The task in this entry is to find the share of In replaced by Sc at which the band gap of GaInO3 (P6_3/mmc) comes to 2.68 eV, with a tolerance of 0.07 eV. I use PBEsol in the unnamed code. Calculations can be done at 0, 25, 50, 75 and 100 % and at no other settings.

A first calculation at 50 % yields 2.30 eV. This lies too low, but from one point I cannot tell which way the setting should move. A second run at 25 % gives 1.88 eV.

On a straight line through the last two runs the target lies at about 73 %, so I go to 75 %, the nearest setting on offer. It gives 2.63 eV. This result lies close enough to 2.68 eV, and the search ends after three runs.